Calculations with r2SCAN in the unnamed plane-wave code were used to find the isotropic strain at which the band gap of PbTe (rock salt) is 1.09 eV, within 0.01 eV. The setting can only take the values 0, +0.5, +1, +1.5, +2, +2.5 and +3 %.

Starting at +0.5 % gives 1.12 eV.

That is too high, and one run does not show which direction helps, so I ran +1.5 % as well: 1.17 eV.

A straight-line estimate through the last two runs gives about -0.10 %. Running the nearest setting, 0 %, yields 1.09 eV.

The target was 1.09 eV, and this result is within the tolerance, which ends the search.